## Which strain along [001] under uniaxial stress gives Sr3HfTiO7 (I4mm) the wanted uniaxial stress?

Here I looked for the strain along [001] under uniaxial stress that gives Sr3HfTiO7 (I4mm) a uniaxial stress of -3.31 GPa, allowing a deviation of 0.30 GPa. All runs used MACE-MPA-0 in MACE 0.3.16. Keep in mind that we can only run the calculations at -1.5, -0.75, +0.75 and +1.5 %, so the answer has to be one of those settings.

At +0.75 %, the starting point, the result is 1.50 GPa. The current result is too high, and more stretching needs more tensile stress. Putting those two together, the next setting to try was -0.75 %. It gave -1.60 GPa. A linear estimate from the last two runs suggests -1.58 %. I ran the nearest available setting, -1.5 %, and got -3.29 GPa. That is within the tolerance, so the search stops here.